Question: at which share of Ga replaced by Al does the density of Ga2TeSe (P-6m2) reach 4.817 g/cm³, within 0.070 g/cm³? Calculations with LDA in GPAW 26.7.0 answer it. We can run at 0, 25, 50, 75 and 100 % only.

Starting at 25 % gives 5.139 g/cm³. The result is too high. To find the direction, a second run is made at 75 %, which gives 4.412 g/cm³. A straight line through the last two runs reaches the target at about 47 %. The nearest available setting, 50 %, gives 4.772 g/cm³. The result is within tolerance, which ends the search after three runs.